# Locating a crystal with a given volume per atom among crystals of space group C2/m

Which of 15 crystals of space group C2/m has a volume per atom of 22.832 Å³, within 0.600 Å³? This is found by calculations with PBE in VASP, one candidate at a time.

The candidates are listed below, with their known mean atomic mass.

| candidate | mean atomic mass (u) |
|---|---|
| Ba4TaGaO8 | 66.3 |
| Zr5SiN6 | 47.4 |
| LiAgBi2I8 | 129.0 |
| Ba2SnPbO6 | 69.7 |
| Mg2MnAl2Ga | 37.9 |
| Tb2Fe17C2 | 61.5 |
| TiNb3Se8 | 79.9 |
| Ti3Bi4O12 | 61.7 |
| In4Sn | 115.6 |
| LuNiAg2O4 | 64.2 |
| ZrHf3C2N2 | 84.8 |
| Se | 79.0 |
| HfTi2N3 | 52.7 |
| Zr3HfS8 | 59.1 |
| LiAg3Rh2O6 | 52.7 |

It has been found for crystals of space group C2/m that, where the mean atomic mass is higher, the volume per atom is mostly larger as well. This guides the search.

For Zr3HfS8, taken first, a volume per atom of 20.442 Å³ is found. Too low a value is found. Next comes Ba4TaGaO8, whose mean atomic mass is higher, at 66.3 u. The result is 16.318 Å³. The rule of thumb fails for Ba4TaGaO8. Its result lies further from the target. The mean atomic mass alone is not enough. The search proceeds. With the value too low, TiNb3Se8 is chosen next for its higher mean atomic mass of 79.9 u. The calculation returns 22.446 Å³. The crystal sought has therefore been found.